# A target minimum direct gap among crystals of space group P3m1

Among 13 crystals of space group P3m1, a crystal with a minimum direct gap of 2.328 eV within 0.080 eV is sought. The minimum direct gap is calculated for one candidate at a time, with PBE in Elk 10.4.9. The calculations were performed on structures relaxed in advance with PBEsol.

Each candidate is listed below with its known mean atomic mass.

```
candidate,mean atomic mass (u)
Ge2SnS3,60
Si2PbC3,50
BaAlGeH,59
LuAlP2,66
LuYO3,62
AlGaSbAs,73
B2PN,17
SiSnC2,43
SiPbC2,65
Ge2SnTe3,108
Mg2AsI,63
Ge2SnSe3,83
AlGa2Sb2As,81
```

A trend is known from earlier results for crystals of space group P3m1: a higher mean atomic mass mostly goes with a smaller minimum direct gap. It is applied here to guide the choice.

The first candidate is BaAlGeH, with a calculated minimum direct gap of 1.198 eV. A lower mean atomic mass is sought because the last value is too low. The candidate SiSnC2 (43 u) is taken and gives 2.325 eV. This is the crystal that was looked for. The search is concluded after two runs.